# Selection by defect formation energy within a set of point defects in crystals that contain copper

To determine which of 10 point defects in crystals that contain copper has a defect formation energy of 2.693 eV (tolerance 0.070 eV), successive PET-MAD-S 1.6+D3(BJ) calculations were performed in UPET, one candidate at a time.

For reference, the previously calculated maximum shift of a host atom of each candidate is given in the table.

| candidate | crystal structure | defect | max. shift of a host atom (Å) |
|---|---|---|---|
| NaCuSe | Cmme | Se interstitial, +0.8% biaxial strain in the (110) plane, cell of 25 atoms | 0.942 |
| CuAgHgGeTe4 | I-4 | Ag vacancy, cell of 31 atoms | 0.265 |
| GaCuTe2 | I-42d | Ga interstitial, cell of 33 atoms | 0.156 |
| BaCu2Se2 | I4/mmm | Se interstitial, cell of 26 atoms | 1.300 |
| ScCu3Se3 | R-3 | Se interstitial, cell of 29 atoms | 1.304 |
| GaCuSeS | I2_12_12_1 | S-on-Se antisite, cell of 32 atoms | 0.173 |
| GaCuSe2 | I-42d | Ga-on-Cu antisite, cell of 32 atoms | 0.132 |
| Cu2ZnSnS4 | I-4 | Sn interstitial, cell of 33 atoms | 1.907 |
| AlInCu2Se4 | I-4 | Cu vacancy (site 2 of 2), cell of 31 atoms | 0.104 |
| InCu7O4 | C2/m | Cu vacancy (site 4 of 4), cell of 23 atoms | 0.154 |

Among point defects in crystals that contain copper, earlier results show that a larger maximum shift of a host atom generally goes with a higher defect formation energy. This trend guided the choice of candidates. The first candidate, the Ga interstitial in GaCuTe2, gave a defect formation energy of 1.473 eV. To raise the value, a candidate with a larger maximum shift of a host atom was selected. The Se interstitial in NaCuSe, with 0.942 Å, gave 1.291 eV. The calculation for the Se interstitial in NaCuSe moved the result in the wrong direction, showing that other factors besides the maximum shift of a host atom play a part. The search went on. With the result below the target, the search moved to the Sn interstitial in Cu2ZnSnS4, whose maximum shift of a host atom is larger at 1.907 Å, and obtained 2.710 eV. This crystal thus satisfies the target of 2.693 eV and concludes the search.